Pressure and the volume per atom of K2Sn2Se5 (C2/c)

Calculations with PET-MAD-S 1.6 in UPET were run to find the pressure that brings the volume per atom of K2Sn2Se5 (C2/c) to 26.307 Å³, within 0.200 Å³. Only the following settings are available for the runs: 0, 1.5, 3 and 4.5 GPa.

A first run at 0 GPa results in 30.541 Å³. Because pressure lowers the volume per atom, a value that is too high calls for a move toward 3 GPa. The run there gives 27.409 Å³.

Drawing a straight line through the last two results puts the target near 4.1 GPa, so the next run is at 4.5 GPa. It gives 26.360 Å³. That is close enough to 26.307 Å³, so the search stops after three runs.

Below, the runs appear in the sequence in which they were carried out.

| pressure (GPa) | volume per atom (Å³) |
|---|---|
| 0 | 30.541 |
| 3 | 27.409 |
| 4.5 | 26.360 |